## Selecting from crystals of four elements by Debye temperature

The candidates are 11 crystals of four elements. The goal is a Debye temperature of 241 K, within 5 K. Each candidate is calculated separately with r2SCAN in GPAW 26.7.0. Each candidate's mean atomic mass is available before the search starts. The values are as follows.

| candidate | structure | mean atomic mass (u) |
|---|---|---|
| ZnCd2Te2Se | P3m1 | 104 |
| Be2SiGeAs4 | I-4 | 52 |
| ZnCdSeS | Pmm2 | 72 |
| Zn2HgTe2Se | I-4m2 | 111 |
| NaGa2AgSe4 | I-4 | 73 |
| Zn2Hg2SeS3 | Pmm2 | 88 |
| AlCd2AgS4 | I-42m | 61 |
| Zn2HgTe2S | P3m1 | 103 |
| ZnCdSeS | P3m1 | 72 |
| LiLaCdP2 | Pmmm | 64 |
| ZnHgSeS | P3m1 | 94 |

The choice of candidates is guided by earlier results for crystals of four elements. In these, the Debye temperature is mostly lower when the mean atomic mass is higher. The search begins with Be2SiGeAs4, which gives a Debye temperature of 450 K. The value is too high. ZnCd2Te2Se is calculated next, because its mean atomic mass of 104 u is higher. The result is 189 K. Fitting a straight line to the last two results gives a mean atomic mass of about 94 u. Of the candidates left, ZnHgSeS is closest, with 94 u. It yields 206 K. The linear estimate through the last two points is a mean atomic mass of about 73 u. No remaining candidate matches it exactly. NaGa2AgSe4 is nearest, at 73 u, and gives 184 K. NaGa2AgSe4 breaks the expected tendency. Its result is further from the target than before. The mean atomic mass is therefore not the only factor. Since the value is too low, the next crystal needs a lower mean atomic mass. AlCd2AgS4 has a mean atomic mass of 61 u. Its calculated value is 244 K. This crystal meets the tolerance. The search among candidates is complete.